Target: a formation energy of -0.218 eV/atom, within 0.030 eV/atom, among 12 crystals that contain phosphorus. Each candidate is calculated in turn with LDA in ABINIT.

Known volume per atom of the candidates, from previous calculations:

```
candidate             volume per atom (Å³)
InIrP (half-Heusler)                 17.94
LiCdP (half-Heusler)                 17.67
In3AsP2 (I-4m2)                      25.52
Al2InSbP2 (I-4m2)                    24.10
Al2PN (R3m)                          14.53
Al2InP2N (I-4m2)                     17.17
NbP (rock salt)                      15.56
Al2BAsP2 (I-4m2)                     17.51
MgAgP (half-Heusler)                 17.85
In3P2N (I-4m2)                       21.03
Zr2PC (R-3m)                         14.98
Al2InAsP2 (I-4m2)                    22.19
```

Among crystals that contain phosphorus, a larger volume per atom has mostly gone with a higher formation energy in earlier results. The choice is guided by this.

First candidate: Al2BAsP2. Result: -0.250 eV/atom.

Below target, so the next candidate has a larger volume per atom: MgAgP at 17.85 Å³, giving -0.214 eV/atom.

The crystal sought has been found.